**On the biaxial strain in the (0001) plane required for a given volume per atom of Ga2PN (P3m1)**

Calculations with PBEsol, performed in VASP, are used to determine the biaxial strain in the (0001) plane at which Ga2PN (P3m1) attains a volume per atom of 15.776 Å³, to within 0.070 Å³. The set of settings at which calculations were possible is limited to -3, -1.5, 0, +1.5 and +3 %.

The starting point is 0 %, for which the calculation returns 15.455 Å³.

The search has so far produced a value that is too low. As stretching a crystal usually gives it more volume, the next run is made at +1.5 %, which returns 15.794 Å³.

The result is therefore within the tolerance, and the search concludes.

Interpolating between the calculated points, a value of exactly 15.776 Å³ would correspond to roughly +1.42 %.